## Crystals that contain cadmium with a prescribed mean nearest-neighbour distance

Calculations with r2SCAN in VASP 6.6.1, one candidate at a time, are to find which of 13 crystals that contain cadmium has a mean nearest-neighbour distance of 2.083 Å within 0.040 Å.

The mean atomic mass of each candidate is already known and is listed below.

\begin{tabular}{lrr}
\hline
candidate & structure & mean atomic mass (u) \\
\hline
MgCd & R-3m & 68.4 \\
CdTiO3 & Pmc2\_1 & 41.7 \\
Mg4CdO5 & I-4m2 & 29.0 \\
Mg5Cd6HgTe6S6 & P31m & 81.4 \\
AlCdAsSe & R3m & 73.3 \\
Cd6SeS5 & P3m1 & 76.1 \\
BeCd3TeSe3 & P3m1 & 88.8 \\
AlCd2AgSe4 & Amm2 & 84.4 \\
CdSiSbAs & I2\_12\_12\_1 & 84.3 \\
MgCd3O4 & Cmc2\_1 & 53.2 \\
Zn2CdHg3Te6 & P3m1 & 134.2 \\
Cd4TeS3 & P-4m2 & 84.2 \\
Cd2TeSe & P-3m1 & 107.8 \\
\hline
\end{tabular}

In crystals that contain cadmium, as earlier results show, the mean nearest-neighbour distance mostly rises with the mean atomic mass, being larger where the mean atomic mass is higher, and the choice follows this.

The search starts with Cd4TeS3, which gives 2.594 Å. Since the result lies above the target, the next candidate should have a lower mean atomic mass. The choice is CdTiO3 (41.7 u), giving 1.996 Å. A linear estimate from the last two results places the target near a mean atomic mass of 47.9 u. The closest remaining candidate is MgCd3O4 (53.2 u), which gives 2.078 Å. The result meets the target of 2.083 Å within the tolerance, so this is the crystal sought.